## Screening of films that contain aluminium for a target ionisation energy

Target: an ionisation energy of 5.241 eV, within 0.030 eV, among 9 films that contain aluminium. Each candidate is calculated in turn with PBE in GPAW.

Values of mean nearest-neighbour distance from earlier calculations are given for each candidate in the table below.

```
candidate        crystal structure    film  mean nearest-neighbour distance (Å)
AlInP2(11-20)                  R3m  10.1 Å                                 2.41
NaAlO2(010)                 Pna2_1  10.6 Å                                 1.89
AlIn2As3(11-20)               P3m1   8.5 Å                                 2.56
Al2InSb3(11-20)               P3m1   9.0 Å                                 2.71
Al4InAs2P3(010)                 Cm   4.0 Å                                 2.36
AlInAs2(11-20)                 R3m   8.4 Å                                 2.51
Al2InAs3(11-20)               P3m1   4.2 Å                                 2.46
Al2In2BP5(010)                  Cm   3.8 Å                                 2.19
AlIn2SbAs2(100)               Imm2   8.7 Å                                 2.60
```

Earlier results for films that contain aluminium show that those with a larger mean nearest-neighbour distance mostly have a lower ionisation energy. This was used to guide the choice.

The search starts with Al2InAs3(11-20), for which an ionisation energy of 5.465 eV is obtained.

Since the last value exceeds the target, a candidate with a larger mean nearest-neighbour distance is chosen. Al2InSb3(11-20) (2.71 Å) gives 4.785 eV.

From a straight line through the two latest results, a mean nearest-neighbour distance of about 2.54 Å is expected to meet the target. AlIn2As3(11-20), with 2.56 Å, is nearest among the remaining ones. Result: 5.070 eV.

Linear estimate: a mean nearest-neighbour distance of about 2.47 Å. Nearest remaining candidate: AlInAs2(11-20), at 2.51 Å. Result: 5.166 eV.

The search is closed with no result. The results and the guiding rule place the mean nearest-neighbour distance of the wanted crystal between 2.46 Å and 2.51 Å. None of the candidates not yet tried has a mean nearest-neighbour distance in that range. The closest was AlInAs2(11-20), with 5.166 eV.